My target is a mean nearest-neighbour distance of 2.8392 Å for AsI3 (R-3), with a tolerance of 0.0005 Å. I vary the pressure and calculate each setting with rev-vdW-DF2 in VASP 6.6.1. I can only run calculations at the following settings: 0, 0.5, 1 and 1.5 GPa.

My first calculation was at 0.5 GPa. The result is 2.8361 Å.

The value so far was too low. Since pressure usually brings the atoms closer together, I moved to 0 GPa, on the side this points to, and obtained 2.8390 Å.

Since this is within the tolerance, no further runs were needed.